Effect of biaxial strain in the (001) plane on the band gap of Si2GeSnO8 (P1)

Goal: find the biaxial strain in the (001) plane at which Si2GeSnO8 (P1) has a band gap of 2.761 eV, within 0.004 eV. We use PW91 calculations in SIESTA. The data set covers -2.4, -1.2, 0, +1.2 and +2.4 % and no other settings.

The search begins at 0 %, with a result of 2.740 eV. This is below the target, and the direction is not yet known. The next run is at −1.2 % and gives 2.717 eV. Drawing a straight line through the last two results puts the target near +1.1 %. The closest setting we can use is +1.2 %. The result is 2.761 eV. The result is within the tolerance, so no further run is needed.